Which of 10 films with (11-20) faces has a surface energy of 0.32 J/m², within 0.05 J/m²? The surface energy is calculated with PET-OMAD-S in UPET 0.3.1, one candidate at a time.

The table gives the mean nearest-neighbour distance of every candidate from earlier calculations.

```
candidate           crystal structure   film  mean nearest-neighbour distance (Å)
InAlN2(11-20)                    P3m1  8.3 Å                                1.945
ZnSiN2(11-20)                     R3m  9.3 Å                                1.760
Al2Ga2InSb5(11-20)                R3m  4.4 Å                                2.632
InAuSe2(11-20)                    R3m  4.3 Å                                2.501
B2CS(11-20)                       R3m  4.3 Å                                1.618
AgPtBi2(11-20)                  P-3m1  8.9 Å                                2.753
Cd5SeS4(11-20)                    R3m  4.2 Å                                2.460
In2SbP(11-20)                    P3m1  6.6 Å                                2.600
HfWN2(11-20)                    P-6m2  5.5 Å                                2.112
MgGeSb2(11-20)                   P3m1  8.9 Å                                2.642
```

Among films with (11-20) faces, those with a larger mean nearest-neighbour distance have mostly had a lower surface energy in earlier results, and the search uses this.

The search starts with ZnSiN2(11-20), which gives 1.15 J/m². The value lies above the target, so Cd5SeS4(11-20) is chosen for its larger mean nearest-neighbour distance, 2.460 Å. It yields 0.34 J/m². This meets the target within the tolerance, so the search ends here with this crystal.